For 10 crystals that contain nitrogen I look for a maximum zone-centre phonon frequency without LO shift of 733.84 cm⁻¹, allowing 20.00 cm⁻¹. The maximum zone-centre phonon frequency without LO shift is calculated in UPET with PET-OMAD-S, one candidate after another.

I list the candidates with their mean atomic mass, which is known in advance.

```
candidate          mean atomic mass (u)
YScB2N4 (P4/mmm)                  26.44
Hf4Mo2CN5 (P-3m1)                 82.33
Hf2MoN3 (P-3m1)                   82.49
ZrNbN2 (P4/mmm)                   53.04
Zr2HfTi3N6 (C2/m)                 49.05
Ga5InAs5N (P3m1)                  71.00
LaSc3InN5 (Imm2)                  45.86
HfSi5N8 (I-4)                     30.78
Ti3VC2N2 (R-3m)                   30.82
Ga5Sb4N (P4/mmm)                  84.97
```

For crystals that contain nitrogen, earlier results show that a lower maximum zone-centre phonon frequency without LO shift mostly comes with a higher mean atomic mass. This guides my choice among the candidates.

HfSi5N8 comes first and gives 949.06 cm⁻¹. Since the result lies above the target, I choose a candidate with a higher mean atomic mass. It is Ga5InAs5N (71.00 u), and the result is 517.85 cm⁻¹. A straight line through the last two results puts the target at a mean atomic mass of about 50.85 u. Of the candidates left, Zr2HfTi3N6 comes nearest with 49.05 u, and it gives 637.97 cm⁻¹. From the last two results, a straight line points to a mean atomic mass of about 31.53 u. I take Ti3VC2N2, whose mean atomic mass of 30.82 u is the closest remaining, and get 709.86 cm⁻¹. After four runs, I have not found a suitable crystal. The results and the search rule place the mean atomic mass of the wanted crystal between 30.78 u and 30.82 u, and no candidate left untried lies in that interval. The nearest value I obtained was 709.86 cm⁻¹, for Ti3VC2N2.